For Pd3PtGe4 (Pm), I want the biaxial strain in the (001) plane that puts the mean nearest-neighbour distance at 2.506 Å, within 0.001 Å. The runs use MACE-MPA-0 in MACE. I could only run the calculations at -3, -2, -1 and 0 %.

The first run, at −1 %, gives 2.513 Å.
The last result was too high. Since stretching a crystal usually moves its atoms apart, the target lies toward −3 %, and that run gave 2.504 Å.
Since the target falls between the runs at −3 % and −1 %, I run next at −2 % in between and get 2.509 Å.
No setting meets the tolerance. The target of 2.506 Å lies between the results for −3 % and −2 %, which are neighbours, but neither is close enough. The closest is −3 % with 2.504 Å, and a straight line between the two results reaches the target at about −2.6 %.